## Crystals that contain sulfur screened by band gap

The aim was to find which of 10 crystals that contain sulfur had a band gap of 3.27 eV, within 0.10 eV. The band gap was calculated with r2SCAN+rVV10+SOC in the unnamed code, one candidate at a time. Values of the formation energy, taken from earlier calculations, were available for all candidates and are listed below.

\begin{tabular}{lrr}
\hline
candidate & structure & formation energy (eV/atom) \\
\hline
Ga3InS4 & P3m1 & -0.7868 \\
InGe2BiS5 & P3m1 & -0.4145 \\
ScInS2 & P6\_3/mmc & -1.5848 \\
Mg2GaAgS4 & I-42m & -1.1902 \\
MoS2 & P6\_3/mmc & -1.0675 \\
ReTeS & R3m & -0.0500 \\
KMg2GaS4 & I-42m & -1.4218 \\
ZnPbS2 & P-6m2 & -0.5556 \\
Mg2GaAuS4 & I-42m & -1.0926 \\
LiMg2GaS4 & I-42m & -1.4670 \\
\hline
\end{tabular}

Since earlier results for crystals that contain sulfur had mostly paired a higher formation energy with a smaller band gap, this relation was used to pick the next candidate.

First, Mg2GaAgS4 was calculated, giving 2.60 eV. Since the value was below the target, the search moved to a lower formation energy with KMg2GaS4, at -1.4218 eV/atom, which gave 3.27 eV. This crystal was the one sought, and no further candidates were examined.